This part of the data set records a search for the biaxial strain in the (100) plane that brings the band gap of Mg2Al3InO8 (Cm) to 3.096 eV, to within 0.010 eV, using calculations with PBEsol+D3(BJ) in SIESTA. The crystal structures used here had already been relaxed with PBEsol before these calculations were run. The settings available for runs are -2.4, -1.6, -0.8 and 0 %, and each run uses exactly one of them.

The initial run is made at -0.8 % and gives 3.022 eV.

Being too low, this first value calls for a second run to find the direction. At -1.6 % the result is 3.095 eV.

The result falls within the tolerance around the target 3.096 eV, which ended the search after two runs.